# Screening of crystals of space group C2/m for a target shear modulus

From 8 crystals of space group C2/m, a crystal with a shear modulus of 150 GPa, within 5 GPa, was sought. Each candidate was calculated individually with PET-OMAD-S in UPET 0.3.1. For each candidate, the formation energy was already available from earlier calculations and is listed here.

```
candidate   formation energy (eV/atom)
Zr2HfTi3N6                       -1.91
Hf6C5                            -0.97
Ta2Nb2V3N7                       -1.17
MgSnC2N4                         -0.24
Zr3MoC4                          -0.73
Ta2Nb3WC6                        -0.52
Sr3Hf3Al16                       -0.16
BaSrCd4As4                       -0.62
```

Among crystals of space group C2/m, earlier results showed that the shear modulus was mostly lower where the formation energy was higher, and candidates were chosen accordingly. The initial candidate, BaSrCd4As4, gave a shear modulus of 27 GPa. The result was too low, so a crystal with a lower formation energy was chosen next: Zr2HfTi3N6, with a formation energy of -1.91 eV/atom. It gave 150 GPa. This value agreed with the target of 150 GPa within the tolerance, and the crystal was taken as the one sought.